Finding the pressure that gives SnTe (rock salt) a target Young's modulus

Here the goal is a Young's modulus of 81.77 GPa for SnTe (rock salt), to within 0.90 GPa, by adjusting the pressure. I did the calculations with PBEsol in Quantum ESPRESSO. Keep in mind that I can only compute at 0, 1.5, 3 and 6 GPa.

I started at 0 GPa and got 76.21 GPa.

A run at one limit of the range gave a value that is too low. The search can only move inward from there. Next comes 1.5 GPa, with a result of 81.79 GPa. Since this is within the tolerance, I ended the search here.